The band gap is to be calculated with LDA in Quantum ESPRESSO 7.5, one crystal at a time, until one of 14 crystals that contain scandium is found with a value of 2.3 eV, within 0.1 eV. All calculations start from structures that were relaxed earlier with PBEsol. The following table lists the candidates with their mean atomic mass, which is known beforehand.

```
candidate       structure  mean atomic mass (u)
ScBO3                R-3c                    21
ScN           zinc blende                    29
Y2ScAl2GaN6            C2                    36
ScAl2In3N6             Cm                    44
Sc2Hf3PC4             R3m                    70
ScTaO4               P2_1                    48
Sc2TaNbO8            Immm                    41
La2ScTiO6           Fm-3m                    47
ScAg2              I4/mmm                    87
Sc4InN5              R-3m                    36
ScHf2AuO6            Pmm2                    69
Ca2ScNbO6          P4/mmm                    31
Sc2Al3In3O12           R3                    35
Sc2MnFeSi2          P-4m2                    43
```

Earlier results for crystals that contain scandium show that those with a higher mean atomic mass mostly have a smaller band gap. This guides the choice of the next candidate. We start with Sc2Hf3PC4. Its band gap comes out as 0.0 eV. The value is too low, so the search turns to a lower mean atomic mass: Sc2TaNbO8, at 41 u, gives 2.2 eV. The result for Sc2TaNbO8, 2.2 eV, meets the target, and the search ends there after two runs.